# Finding a crystal with a given elastic constant C44 among crystals of space group P4mm that contain platinum

We have 10 crystals of space group P4mm that contain platinum. We want one with an elastic constant C44 of 93.30 GPa, give or take 0.50 GPa. Each candidate is calculated separately with EAM in LAMMPS 22 Jul 2025.

First, the known values. Earlier calculations give each candidate's volume per atom, as listed here.

| candidate | volume per atom (Å³) |
|---|---|
| CoNi4Pd2Pt | 12.33 |
| Fe2Co3Ni2Pt7 | 12.79 |
| FeCoNiPt | 11.85 |
| Co2Ni2PdPt3 | 12.82 |
| FeCo3Ni3Pt | 11.34 |
| Fe2Co3Pt3 | 12.38 |
| Ag2Au3Pt | 16.53 |
| FeNi3Pt4 | 12.68 |
| CoNi2Pt | 11.74 |
| Co2PdPt | 13.01 |

For crystals of space group P4mm that contain platinum, a larger volume per atom mostly goes with a lower elastic constant C44. That is what earlier results show. So it guides which candidate we pick.

1. We start with Ag2Au3Pt. The result is 44.51 GPa.
2. That is too low. So we want a crystal whose volume per atom is smaller. We take Fe2Co3Pt3, with a volume per atom of 12.38 Å³. It gives 99.25 GPa.
3. Draw a straight line through the last two results. It puts the target at a volume per atom of about 12.83 Å³. Of the crystals left, Co2Ni2PdPt3 comes nearest, at 12.82 Å³. It gives 91.10 GPa.
4. Fit a line through the two latest results. It suggests a volume per atom of roughly 12.70 Å³. Among the rest, FeNi3Pt4 is closest with 12.68 Å³. That gives 93.00 GPa.

This is close enough to 93.30 GPa. So this crystal is the one we wanted.